The effective hole mass of 17 crystals of four elements is computed candidate by candidate at the PBE+D3(BJ) level in CP2K 2026.2 until a value of 3.33 mₑ within 0.09 mₑ is obtained. Structural relaxation was performed separately, using PBE, before the properties were computed.

For each candidate, the band gap obtained in earlier calculations is summarised in the table below.

| candidate | structure | band gap (eV) |
|---|---|---|
| AlGa6InP8 | Pm | 1.284 |
| Si2SnCO8 | C2 | 2.902 |
| Al2Ga6P7N | Pm | 0.737 |
| Al4Sb2AsP | P-42m | 0.652 |
| Al3In2As3P2 | R3m | 0.716 |
| Zn3CdTe2Se2 | Cmm2 | 0.616 |
| Mg2Cd4Se5S | P3m1 | 0.930 |
| AlGa3In3P7 | R3m | 0.671 |
| AlGaCu2Te4 | I-4 | 0.397 |
| Al2GaInSb4 | P-4m2 | 0.307 |
| ZnCd3Te2Se2 | Cmm2 | 0.462 |
| Zn5Te2Se2S | R3m | 0.355 |
| MgCdSn2O6 | R3 | 1.577 |
| AlIn3B2P6 | Cm | 0.442 |
| Al3In2As3P2 | Cm | 1.069 |
| Li2GaInO4 | C222_1 | 2.310 |
| Al3Ga2As3P2 | Cm | 1.455 |

The choice of candidates is guided by earlier results for crystals of four elements, in which those with a larger band gap mostly show a larger effective hole mass.

For Al2Ga6P7N, chosen as the starting candidate, the effective hole mass is found to be 0.22 mₑ. As the result is too low, Li2GaInO4 is calculated next, its band gap of 2.310 eV being larger. It yields 1.36 mₑ. A larger band gap is sought next because the value is too low, and Si2SnCO8, with a band gap of 2.902 eV, gives 3.28 mₑ. The target of 3.33 mₑ is thus met by this crystal, and no further candidates were examined.